This search covers 12 crystals of space group Pmc2_1 that contain sulfur. The goal is a mean nearest-neighbour distance of 2.1730 Å, within 0.0200 Å. Candidates are calculated one at a time with PBEsol in GPAW 26.7.0. For all candidates, the mean atomic mass is known in advance. It is listed below.

```
candidate  mean atomic mass (u)
Sn2SeS                     87.1
KHS                        24.1
Cu3PS4                     43.7
GeSnSeS                    75.6
Cs2HgTeS                  125.2
CdHgS2                     94.3
CuAgAs2S2                  64.2
Ge2SeS                     64.1
MnNiSeS                    56.2
Fe2SeS                     55.7
Ti2SeS                     51.7
Zn2SeS                     60.4
```

The choice is guided by earlier results for crystals of space group Pmc2_1 that contain sulfur. In those, the mean atomic mass and the mean nearest-neighbour distance mostly increase together. A higher mean atomic mass therefore points to a larger mean nearest-neighbour distance. We begin with Ti2SeS, which gives 2.4484 Å. We are above the target. Next is KHS, with a lower mean atomic mass of 24.1 u. Its result is 1.9518 Å. By a straight line through the last two results, we need a mean atomic mass of about 36.4 u. Cu3PS4 has 43.7 u, the nearest value left. Its result is 2.1543 Å. This is the crystal we were looking for. The search stops here.